**Search among films with (010) faces for a target band gap**

The aim was to find, among 10 films with (010) faces, one whose band gap is 0.77 eV to within 0.08 eV. I used r2SCAN+rVV10 in the unnamed code and calculated one candidate at a time.

The following table shows, for every candidate, the mean nearest-neighbour distance known from earlier calculations.

```
candidate       crystal structure    film  mean nearest-neighbour distance (Å)
VCoCu(010)                   Imm2  14.0 Å                                2.441
HgP4(010)                  P2_1/c  13.0 Å                                2.257
GaNiPdAs(010)              Pmn2_1  11.3 Å                                2.395
ZnSnAsP(010)                   Cc   8.1 Å                                2.408
Mg2ZnHgO4(010)               Amm2  12.0 Å                                1.963
Cu4Pd(010)                   I4/m   3.7 Å                                2.475
TaVO5(010)                 P2_1/m   7.5 Å                                1.761
NbAlO4(010)                  Pbcn   5.6 Å                                1.793
NiSb2(010)                   Pnnm   9.4 Å                                2.490
SiGeN2O(010)                   Cm   4.5 Å                                1.674
```

For films with (010) faces, earlier results indicate that a larger mean nearest-neighbour distance mostly goes with a smaller value of band gap, and I chose the candidates with this in mind.

A first run for NiSb2(010) gives 0.00 eV. Since the result is too low, the next candidate has a smaller mean nearest-neighbour distance. I chose HgP4(010) (2.257 Å), which gives 0.67 eV. The result lies below the target, so the next candidate was Mg2ZnHgO4(010), with a smaller mean nearest-neighbour distance of 1.963 Å. Its result is 0.85 eV. This meets the target: Mg2ZnHgO4(010) gives 0.85 eV, after three runs in all.